We wanted to find the biaxial strain in the (001) plane at which Ti3NiSi4 (Pm) had a volume per atom of 14.20 Å³, give or take 0.01 Å³. For that we ran PET-MAD-S 1.6 in UPET. Only the settings 0, +0.75, +1.5 and +2.25 % are admissible for the calculations.

To begin with we ran at 0 %, and the result was 14.07 Å³.

At this point the value was too low. We knew that stretching a crystal usually gives it more volume, so we moved to +0.75 %, which gave 14.14 Å³.

From the last two runs, a linear estimate gave about +1.39 %. We could not run exactly there, so we took +1.5 % and got 14.20 Å³.

That fell inside the tolerance, and we were done after three runs.

Here are all the runs we just went through, in the order we did them.

| strain (%) | volume per atom (Å³) |
|---|---|
| 0 | 14.07 |
| 0.75 | 14.14 |
| 1.5 | 14.20 |